For NbWSi4 (C2/m), we search for the biaxial strain in the (100) plane that gives a volume per atom of 14.423 Å³, within 0.030 Å³, using PET-OMat-S as implemented in UPET. We compute this quantity only at 0, +0.75, +1.5 and +2.25 %.

At 0 %, the calculation yields 14.246 Å³.

So far the value is too low. The known trend that stretching a crystal usually gives it more volume points toward +0.75 %, and the run there produces 14.427 Å³. This run satisfies the tolerance and completes the search.